# The density of states near the Fermi level across crystals of space group P-3m1: finding a match

In this exercise we look among 8 crystals of space group P-3m1 for one with a density of states near the Fermi level of 0.992 states/eV per atom, within 0.030 states/eV per atom. The density of states near the Fermi level is calculated for one candidate at a time with PBE in Elk 10.4.9. All calculations start from structures that were relaxed with r2SCAN in a previous step. The mean atomic mass of every candidate is known in advance and is given in the following table.

| candidate | mean atomic mass (u) |
|---|---|
| Hf2MoN3 | 82 |
| Ti4Ta2CN | 72 |
| Hf2Ti4CN | 72 |
| NbMoN2 | 54 |
| Ti4Nb2CN | 50 |
| WMo3N4 | 66 |
| CaZn2Sb2 | 83 |
| Ti4V2CN | 40 |

For crystals of space group P-3m1, earlier results suggest that a higher mean atomic mass mostly goes with a lower density of states near the Fermi level. This trend helps us decide which candidate to try next.

1. As a first candidate we take WMo3N4, which gives 0.369 states/eV per atom.
2. Since we are below the target, the next candidate should have a lower mean atomic mass. We choose Ti4V2CN, whose mean atomic mass is 40 u, and get 1.161 states/eV per atom.
3. From the last two results, a linear estimate gives a mean atomic mass of roughly 46 u. Among the candidates left, Ti4Nb2CN is nearest with 50 u. The result is 0.997 states/eV per atom.

Ti4Nb2CN meets the target of 0.992 states/eV per atom with 0.997 states/eV per atom, after three runs.